Choosing the pressure that gives Sn (I4_1/amd) a target Drude plasma energy

The task: find the pressure at which Sn (I4_1/amd) has a Drude plasma energy of 9.342 eV, give or take 0.030 eV. Each trial is a PBEsol calculation run in VASP 6.6.1. The available settings are limited to 0, 2, 4, 6 and 8 GPa.

As a starting point we take 4 GPa, which gives 9.482 eV. We are above the target and need a second point to find the direction. At 0 GPa, the result is 9.185 eV. Drawing a straight line through the last two points, we expect the target near 2.1 GPa. We run the closest setting, 2 GPa, and get 9.356 eV. That is close enough to the target of 9.342 eV, and we can stop.